Which pressure gives LiNbSe3 (R-3c) a mean nearest-neighbour distance of 2.466 Å, within 0.004 Å? Runs with PET-MAD-S 1.6 in UPET settle it. Calculations can be done at 0, 1, 2 and 4 GPa and at no other setting.

The search starts at 0 GPa, with a result of 2.535 Å.

2 GPa comes next, because pressure usually brings the atoms closer together and the value so far is too high. It gives 2.497 Å.

A linear estimate from the last two runs puts the target near 3.6 GPa. The closest setting, 4 GPa, gives 2.464 Å.

This meets the target of 2.466 Å within the tolerance, and the search ends after three runs.

Below are the runs in sequence, as described above.

| pressure (GPa) | mean nearest-neighbour distance (Å) |
|---|---|
| 0 | 2.535 |
| 2 | 2.497 |
| 4 | 2.464 |